The aim is to find the thickness of a film with (100) faces at which WP2 (C2/m) has a mean nearest-neighbour distance of 2.417 Å, within 0.001 Å. The mean nearest-neighbour distance is calculated with PBE in Quantum ESPRESSO 7.5. The available settings are restricted to 3.7, 7.4, 11.2 and 14.9 Å.

The search starts at 11.2 Å, which gives 2.422 Å.

Since the value is too high and its dependence on the setting is not yet known, a second run is made at 14.9 Å. It gives 2.417 Å. That lies within the tolerance, so no further run is needed. Total: two runs.